For SiC (zinc blende), we look for the pressure that brings the maximum zone-centre phonon frequency without LO shift to 801 cm⁻¹, allowing a tolerance of 1 cm⁻¹. Each run is a calculation with PBE in Quantum ESPRESSO. It is worth stating the constraint explicitly: the only settings available for runs are 0, 2, 4 and 6 GPa.

The first calculation is done at 0 GPa. It gives 777 cm⁻¹.

The first run used a setting at one end of the available range, and its value came out too low. Only settings on one side remain, so the next run uses 2 GPa. It gives 785 cm⁻¹.

A linear estimate from the last two runs puts the target at roughly 6.0 GPa. The nearest setting is 6 GPa, which gives 801 cm⁻¹.

The result is close enough to the target of 801 cm⁻¹, and no further runs are needed.

For reference, all of these runs are collected here in the order they were carried out.

```
pressure (GPa)	max. phonon at Γ, no LO shift (cm⁻¹)
0	777
2	785
6	801
```